# A search over strain along [110] under uniaxial stress for a target density in LaYAl2O6 (I-42m)

The question is at which strain along [110] under uniaxial stress the density of LaYAl2O6 (I-42m) reaches 5.802 g/cm³, within 0.005 g/cm³. We answer it with SevenNet-0 calculations in SevenNet 0.13.0. No settings other than -1.2, 0, +1.2 and +2.4 % can be used for a run.

We start at 0 % and obtain 5.835 g/cm³.

Known from physics: stretching a crystal usually lowers its density. With the current value too high, the search moves to +1.2 % and obtains 5.803 g/cm³.

That is close enough to the target, and no further run is needed.